## Screening of crystals that contain boron for a prescribed bulk modulus

Among 9 crystals that contain boron, one with a bulk modulus of 248 GPa within 5 GPa is searched for. Each candidate is calculated in turn with PET-OMAD-S using UPET 0.3.1. For each candidate, the formation energy from previous calculations is shown in the table below.

```
candidate   structure  formation energy (eV/atom)
Si2BP           I-42d                       −0.19
InB5As3N3          Cm                       −0.19
AlGaB2N4          R3m                       −0.84
Al3Ga2BSb6       P3m1                        0.06
GaBN2             R3m                       −0.59
In3BN4          P-43m                       −0.07
GaB4P5             Cm                       −0.33
AlB4As5          Imm2                        0.01
Ga7BN8             Pm                       −0.62
```

The choice is guided by a trend seen in earlier results for crystals that contain boron: as the formation energy rises, the bulk modulus mostly falls.

The first candidate is GaBN2, with a bulk modulus of 242 GPa.

This is too low, so a crystal with a lower formation energy is taken next: Ga7BN8, with −0.62 eV/atom. It gives 195 GPa.

Contrary to the rule of thumb, Ga7BN8 lies further from the target, which shows that the formation energy alone does not decide. The search goes on. Since the value is too low, AlGaB2N4 is calculated next for its lower formation energy of −0.84 eV/atom. The result is 249 GPa.

This crystal is therefore the one that was sought, and the search ends.